This workflow looks for the biaxial strain in the (010) plane that brings the mean nearest-neighbour distance of Cd6TeSe5 (Cm) to 2.715 Å, allowing a deviation of 0.001 Å, and answers the question with MACE-MPA-0 calculations in MACE 0.3.16. Runs are possible only at the following settings: 0, +0.75, +1.5 and +2.25 %.

At 0 %, the starting point, the result is 2.710 Å. It is known that stretching a crystal usually moves its atoms apart. With the value so far too low, the workflow continues on the side this indicates and calculates +1.5 %, which yields 2.723 Å. Drawing a straight line through the two most recent results puts the target near +0.58 %, so the next run uses the closest available setting, +0.75 %, and obtains 2.717 Å. The search ends without a setting that satisfies the tolerance. Its best result comes from +0.75 %, at 2.717 Å. Since the target of 2.715 Å falls between the values for the adjacent settings 0 % and +0.75 %, a linear estimate between them puts the matching setting near +0.54 %.